At what strain along [0001] under uniaxial stress does the band gap of InAlN2 (P3m1) come to 2.154 eV, within 0.010 eV? This is answered by calculations with GLLB-SC, carried out in GPAW. The crystal structures had been relaxed with PBEsol before these calculations were made. Within this data set, results can only be looked up at -1, -0.5, 0, +0.5 and +1 %.

Starting at 0 %, the calculation gives 2.048 eV. This is too low. With one run it is not yet clear which way to go, so a second run is made at −0.5 %. It gives 2.100 eV. A linear estimate from the last two runs gives about −1.02 %. The next run is therefore at −1 %, the nearest available setting, and the result is 2.150 eV. This is within the tolerance, and the search ends after three runs.